This entry finds the strain along [111] under uniaxial stress at which the mean nearest-neighbour distance of SrS (rock salt) reaches 3.0213 Å, within 0.0008 Å. Calculations with optB88-vdW in CP2K 2026.2 supply each value. Runs are possible at -1.2, 0, +1.2 and +2.4 % only.

At 0 %, the first calculation gives 3.0262 Å. The value so far is too high. Since stretching a crystal usually moves its atoms apart, the search moves to -1.2 %, which gives 3.0210 Å. This result is close enough to 3.0213 Å, and the search ends after two runs. Exactly 3.0213 Å would follow at about -1.13 %, by interpolation between the runs.